## Search for a specific minimum optical phonon frequency among crystals that contain tantalum

Which of the 14 crystals that contain tantalum has a minimum optical phonon frequency within 5.0 cm⁻¹ of 51.3 cm⁻¹? I calculated the candidates in turn with PBEsol, using VASP.

Earlier calculations provide the bulk modulus for every candidate, as shown in the following table.

```
candidate           bulk modulus (GPa)
LiTaTe2 (P6_3/mmc)                57.0
TiTa2N3 (I4/mmm)                 333.9
TaPt (P4/mmm)                    274.0
TaAlRhRu (P4mm)                  235.3
TaWN (P4/nmm)                    344.8
Ti2TaMo3 (P4/mmm)                202.8
TaSi3C4 (P3m1)                   213.3
TiTaCN (P4/mmm)                  320.8
Zr2TaNbN4 (P-6m2)                304.3
TaMo2CN2 (P-6m2)                 372.1
TaNi (P4/nmm)                    230.9
ScTaPb2O6 (Amm2)                 121.0
TaWMoN3 (R3)                     381.1
Ti3TaC2 (P6_3/mmc)               189.0
```

As a guide, earlier results for crystals that contain tantalum suggest that a higher bulk modulus usually goes with a higher minimum optical phonon frequency, and candidates are chosen on that basis. The first candidate is TaNi, with a calculated minimum optical phonon frequency of 140.4 cm⁻¹. The value is too high. Moving to a lower bulk modulus, the next candidate was LiTaTe2, with 57.0 GPa, and it gave 31.6 cm⁻¹. A linear estimate from the last two points places the target near a bulk modulus of 88.5 GPa. The closest remaining candidate is ScTaPb2O6, at 121.0 GPa, which yielded 44.5 cm⁻¹. Draw a straight line through the last two points. It reaches the target at a bulk modulus of roughly 154.7 GPa. Ti3TaC2, at 189.0 GPa, is the closest match left. It gives 19.7 cm⁻¹. This result for Ti3TaC2 runs against the expected trend, so the bulk modulus cannot be relied on entirely. Since the result is below the target, I chose a crystal with a higher bulk modulus, namely TaSi3C4 (213.3 GPa), which gave 83.2 cm⁻¹. A linear estimate from the last two results points to a bulk modulus near 201.1 GPa. The closest remaining candidate is Ti2TaMo3, at 202.8 GPa, which gives 48.0 cm⁻¹. This is the crystal in question, and the search ends after six runs.